## Search over biaxial strain in the (0001) plane for a specified maximum zone-centre phonon frequency without LO shift of TiSe2 (CdI2 type)

The task is to find the biaxial strain in the (0001) plane at which the maximum zone-centre phonon frequency without LO shift of TiSe2 (CdI2 type) reaches 286.80 cm⁻¹, to within 0.80 cm⁻¹. Calculations with vdW-DF-cx in SIESTA are used to answer it. The settings that can be calculated are -1, -0.5, 0, +0.5 and +1 %. Values in between cannot be run.

We began at 0 %, which gives 295.11 cm⁻¹. The value is above the target. With only one point the direction is unknown, so we tried −1 %, which gives 303.66 cm⁻¹. On a linear estimate the target lies at roughly +0.97 %, so the next run was at +1 %. It gives 286.73 cm⁻¹. That is close enough to the target, and the search stops at this point.